The aim here is to find the strain along [0001] under uniaxial stress at which Lu (hcp) has a Fermi velocity of 3.16 ×10⁵ m/s, within 0.01 ×10⁵ m/s, using PBEsol calculations in ABINIT 10.8.3. All structures were first relaxed with PBE and then used unchanged in the calculations. Runs are possible at -2.25, -1.5, -0.75 and 0 % and at no other setting.

The search begins with a run at 0 %. The result is 2.95 ×10⁵ m/s. With the first run at the limit of the range giving too low a value, the remaining settings all lie on one side of it. Of these, -1.5 % is taken next. The result is 3.09 ×10⁵ m/s. Drawing a straight line through the two most recent points suggests about -2.25 %. The closest setting that can be used is -2.25 %, yielding 3.16 ×10⁵ m/s. With this value inside the tolerance, the workflow finishes.

The following table records each of the runs in turn, from first to last.

| strain (%) | mean Fermi velocity (×10⁵ m/s) |
|---|---|
| 0 | 2.95 |
| -1.5 | 3.09 |
| -2.25 | 3.16 |